The question is which biaxial strain in the (001) plane gives Zn2Si (antifluorite) a density of 5.488 g/cm³, to within 0.007 g/cm³, and it is answered by LDA calculations in the unnamed plane-wave code. Here the available settings are -2, -1, 0, +1 and +2 %, and results exist for no others.

At 0 %, the first run gives a value of 5.558 g/cm³. As the value we have is too high, we use the fact that stretching a crystal usually lowers its density to decide where to go next. This points to +2 %, for which the calculation gives 5.493 g/cm³. This meets the target of 5.488 g/cm³ within the tolerance, which ends the search.